Band gap as a selection criterion for crystals of three elements

This section describes a search among 16 crystals of three elements for one whose band gap equals 5.451 eV, within 0.100 eV. Each candidate is calculated individually with PBEsol+D3 in SIESTA 5.4.2.

The table below lists the previously calculated formation energy for each of the candidates.

| candidate | structure | formation energy (eV/atom) |
|---|---|---|
| GaInSb2 | Ima2 | -0.081 |
| Ga5Sb4As | Imm2 | -0.156 |
| BaSrCl4 | P4/mmm | -2.835 |
| Mg5Se2S3 | R3m | -1.389 |
| GaInSb2 | F-43m | -0.078 |
| Mg2TeSe | Pmn2_1 | -1.007 |
| Al5InAs6 | P31m | -0.407 |
| AlAgS2 | I-42d | -0.877 |
| Cd6Se5S | P31m | -0.561 |
| Ga4AsP3 | P-43m | -0.377 |
| CdHg2Se3 | Cm | -0.308 |
| AlIn6As7 | R3m | -0.236 |
| Al5InN6 | P31m | -1.430 |
| GaInAs2 | P3m1 | -0.228 |
| CuAsN2 | I-42d | 0.281 |
| ZnSnSe2 | R3m | -0.344 |

In earlier results for crystals of three elements, those with a higher formation energy have mostly shown a smaller band gap. The search makes use of this relation when selecting candidates. The first candidate is Ga5Sb4As, whose band gap comes out as 0.000 eV. Being below the target, this result points to a crystal with a lower formation energy. BaSrCl4, whose formation energy is -2.835 eV/atom, gives 5.418 eV. This is the crystal that was sought, and the search concludes here.